Matching a wanted effective hole mass among crystals of three elements

This search runs through 14 crystals of three elements, one rSCAN calculation in GPAW 26.7.0 at a time, until an effective hole mass of 0.523 mₑ, within 0.100 mₑ, turns up. A prior relaxation with r2SCAN fixes the crystal structures used here.

Earlier calculations already give the minimum direct gap of each candidate, listed below.

```
candidate  structure  minimum direct gap (eV)
Al5As3P2        Imm2                     1.67
Hf3Ge3N8         P-6                     2.04
LaNbO4         P-4m2                     2.40
Ga5As3P2        Imm2                     1.44
KSnAs         P6_3mc                     0.66
Al6As5P           Pm                     1.77
KSnP          P6_3mc                     1.18
Ag3AsO3          R3c                     2.35
Ga5As2P3          C2                     1.81
Cs3AuS      P6_3/mmc                     2.07
Ga2CdSe4         I-4                     1.92
YGa5N6         P-3m1                     1.30
YAl5N6         P-3m1                     1.57
Cs3AuSe     P6_3/mmc                     2.09
```

The search draws on a trend in earlier results for crystals of three elements. Those with a larger minimum direct gap mostly show a larger effective hole mass.

The first candidate is YGa5N6, and its effective hole mass comes out at 0.987 mₑ. Since the value lies above the target, we choose KSnP for its smaller minimum direct gap, 1.18 eV. Its result is 0.446 mₑ. With that, the search finds its crystal and ends.